Among 10 crystals that contain selenium, a crystal with a minimum direct gap of 1.431 eV, within 0.070 eV, was sought. Candidates were calculated one after another using PBEsol in GPAW. The following values of formation energy, one per candidate, came from earlier calculations.

```
candidate      structure  formation energy (eV/atom)
KInSe2             I-42d                       -0.85
Zn3Hg3TeSe2S3       P31m                       -0.42
Pb4Te3Se            C2/m                       -0.40
CdPb5Se6            C2/m                       -0.51
Zn6Te3Se2S            Pm                       -0.53
Zn3Be3Se5S          P3m1                       -0.73
Cd6Te5Se            P3m1                       -0.40
Na2Li2TeSe           R3m                       -0.99
ScAgSeS               Cc                       -1.02
MgCd2TeSe2          P3m1                       -0.65
```

Earlier results for crystals that contain selenium showed that those with a higher formation energy mostly had a smaller minimum direct gap. This guided the choice of candidates.

1. The first candidate was Zn3Be3Se5S, with a minimum direct gap of 2.042 eV.
2. Being too high, the value called for a crystal with a higher formation energy. Cd6Te5Se, at -0.40 eV/atom, was chosen and gave 0.398 eV.
3. A straight line through the last two results gave about -0.61 eV/atom for the formation energy at the target. The candidate left closest to this was MgCd2TeSe2, at -0.65 eV/atom, and it gave 0.647 eV.

The search ended without a match. Based on the results so far and the rule that guided the search, the wanted crystal was expected to have a formation energy between -0.73 eV/atom and -0.65 eV/atom, but none of the untried candidates fell in that range. The closest result was that of Zn3Be3Se5S, at 2.042 eV.